### Picking a crystal by formation energy from crystals of space group P2/m that contain arsenic

Target: a formation energy of -0.1605 eV/atom (tolerance 0.0100 eV/atom) among 11 crystals of space group P2/m that contain arsenic. I run PBEsol in the unnamed plane-wave code on one candidate after another. For each candidate the volume per atom is already known from earlier calculations, as follows.

| candidate | volume per atom (Å³) |
|---|---|
| Cr3CoAs4 | 14.77 |
| TaMoAs4 | 17.10 |
| NaScZn4As4 | 19.08 |
| NbVAs2Cl2 | 19.01 |
| Cr3MoAs4 | 15.65 |
| CaMgZn4As4 | 19.55 |
| CrMoAs4 | 17.50 |
| Cr3FeAs4 | 14.86 |
| NbMoAs4 | 17.13 |
| MnCr3As4 | 15.18 |
| Cr3RuAs4 | 15.49 |

My choice follows earlier results for crystals of space group P2/m that contain arsenic, in which a larger volume per atom mostly came with a lower formation energy. Run 1 is Cr3FeAs4, giving -0.1445 eV/atom. The result is too high. Next is MnCr3As4, with a volume per atom of 15.18 Å³, which is larger. It gives -0.1670 eV/atom. This is the crystal I was looking for, and the search ends after two runs.